## Which thickness of a film with (110) faces gives NbNiSi (half-Heusler) the required surface energy

PBE calculations in Quantum ESPRESSO locate the thickness of a film with (110) faces that gives NbNiSi (half-Heusler) a surface energy of 1.77 J/m², within 0.01 J/m². We can run calculations only at 4, 6, 8 and 10 Å.

A first calculation at 10 Å returns 1.75 J/m². The first run takes the outermost setting and undershoots the target. With settings available on one side only, 8 Å comes next and produces 1.77 J/m². That meets the target of 1.77 J/m² within the tolerance, and the search stops.